The question was which of 9 crystals of space group P-3m1 had a density of states near the Fermi level of 0.444 states/eV per atom, within 0.010 states/eV per atom. It was answered by rSCAN calculations in Quantum ESPRESSO, one candidate after another. All crystal structures came from an earlier relaxation with r2SCAN.

Each candidate's mean atomic mass was known beforehand, as listed here.

```
candidate  mean atomic mass (u)
TaCrAlC                   67.98
Ru3Mo2                    99.02
NbMoN2                    54.22
B2PN                      16.65
Ni2RuSi6                  43.00
Al2PN                     24.74
Ir2RuSi6                  72.67
RuMo2Si6                  51.28
WMo3N4                    65.96
```

Candidates were chosen using a trend seen in earlier results for crystals of space group P-3m1, where a higher mean atomic mass mostly came with a higher density of states near the Fermi level.

The first candidate was Ni2RuSi6, with a density of states near the Fermi level of 0.244 states/eV per atom.

Being too low, this pointed to a crystal with a higher mean atomic mass. The choice was WMo3N4, with 65.96 u, and it gave 0.348 states/eV per atom.

Since the value was too low, Ir2RuSi6 was calculated next, as its mean atomic mass of 72.67 u was higher. The result was 0.449 states/eV per atom.

The search ended here, since this crystal was the one being looked for.